The target here is an in-plane stress of -3.384 GPa for HfWO4 (Cmmm), accepted within 0.700 GPa. Runs at different values of the biaxial strain in the (001) plane are calculated with PBE in CP2K 2026.2 until one meets it. Calculations are possible at -2.4, -1.2, +1.2 and +2.4 %. Settings in between these values are not covered.

A first run is made at +2.4 %. It gives 7.024 GPa.

Because more stretching needs more tensile stress, and the value so far is too high, the workflow moves to -1.2 %. This run gives -3.615 GPa.

The search is complete after two runs, because this value is within the tolerance.

If the results are interpolated, the setting for exactly -3.384 GPa comes out at about -1.12 %.